At which pressure does the band gap of SO2 (Aea2) come to 2.632 eV, within 0.040 eV? This is determined here with r2SCAN calculations carried out in VASP 6.6.1. Structural relaxation had been carried out with HSE06+D3 before the properties were calculated. The calculations are possible at the settings 0, 1.5, 3 and 6 GPa and at no others.

At 0 GPa, the first run gives a value of 3.220 eV. The search began at one of the two extreme settings, and the value obtained there was too high. This leaves only the settings on a single side as options, and 1.5 GPa was run next. It gave 2.885 eV.

Drawing a straight line through the last two runs places the target near 2.6 GPa. The closest setting that can be used is 3 GPa, and there the result is 2.659 eV. The value now agrees with the target of 2.632 eV within the tolerance, and the search is complete after three runs.